Screening of crystals of space group I-42m that contain sulfur by longitudinal speed of sound

A longitudinal speed of sound of 5.36 km/s, within 0.06 km/s, is the target of this search among 15 crystals of space group I-42m that contain sulfur. For each candidate, the longitudinal speed of sound is obtained from a separate MACE-MPA-0 calculation in MACE.

Before the search, the mean atomic mass of each candidate is already available, as shown in the following table.

| candidate | mean atomic mass (u) |
|---|---|
| AlGaAg2S4 | 55.1 |
| Mg2AlAgS4 | 39.0 |
| ZnAg2SnS4 | 66.0 |
| GaTlCu2S4 | 66.2 |
| ScGaAg2S4 | 57.3 |
| KMg2InS4 | 41.3 |
| Mg2ScCuS4 | 35.7 |
| Mg2InCuS4 | 44.4 |
| KLi2PS4 | 26.5 |
| Mg2ZnHgS4 | 55.4 |
| TiMnCu2S4 | 44.8 |
| MnIn2AgS4 | 65.1 |
| Cu2ZnSnS4 | 54.9 |
| GaInAg2S4 | 66.1 |
| Mg2AlCuS4 | 33.4 |

Among crystals of space group I-42m that contain sulfur, earlier results show that the longitudinal speed of sound is mostly lower where the mean atomic mass is higher. The candidates are chosen with this in mind.

The calculation of AlGaAg2S4 is carried out first and gives 4.57 km/s.

A lower mean atomic mass is sought in the next candidate because the last result lies below the target. This leads to Mg2AlAgS4, with 39.0 u, which gives 5.36 km/s.

This crystal is therefore accepted as the one looked for, and the search is concluded.